Find, with PBE in VASP, the strain along [001] under uniaxial stress that gives Si3N4 (I-43d) a mean nearest-neighbour distance of 1.7520 Å within 0.0004 Å. Only the settings -3, -1.5, 0, +1.5 and +3 % are available for runs.

The run at 0 % comes out at 1.7558 Å. The current value is too high. As stretching a crystal usually moves its atoms apart, -3 % is the setting to try next. It gives 1.7491 Å. Drawing a straight line through the last two results gives roughly -1.7 %. The closest setting, -1.5 %, yields 1.7522 Å. The result is close enough to 1.7520 Å, so the search is complete after three runs.